## Finding a crystal with a required density of states near the Fermi level among crystals that contain tungsten

In this example we ask which of 13 crystals that contain tungsten has a density of states near the Fermi level of 0.284 states/eV per atom, within 0.020 states/eV per atom. The density of states near the Fermi level is calculated for one candidate at a time, using LDA in GPAW. Before these calculations were made, the structures were relaxed with r2SCAN+rVV10.

For every candidate the mean atomic mass is already known, as listed in the following table.

```
candidate	structure	mean atomic mass (u)
Ti2WSe6	C2/m	83.71
WPbSe2S2	P3m1	102.18
TiWSe2S2	P3m1	75.63
NbWSe4	Cm	98.77
PtWSe4	P2/m	115.80
NbWTe3S	P3m1	115.27
TaWTeS3	P3m1	98.09
WSnSe2S2	P3m1	87.44
NbWTe4	Cm	131.19
NbWTe2S2	P-6m2	99.34
ZrWSe2S2	P3m1	82.85
PtWTe4	P2/m	148.22
HfWSe2S2	P3m1	97.40
```

Earlier results for crystals that contain tungsten show that those with a higher mean atomic mass mostly have a higher density of states near the Fermi level. We use this trend to guide our choice.

The first candidate is WPbSe2S2, with a calculated density of states near the Fermi level of 0.356 states/eV per atom. The result exceeds the target. Following the rule of thumb, we move to a lower mean atomic mass and calculate HfWSe2S2, whose mean atomic mass is 97.40 u. The result is 0.282 states/eV per atom. Its value matches the target of 0.284 states/eV per atom within the tolerance, so this crystal is the one we sought.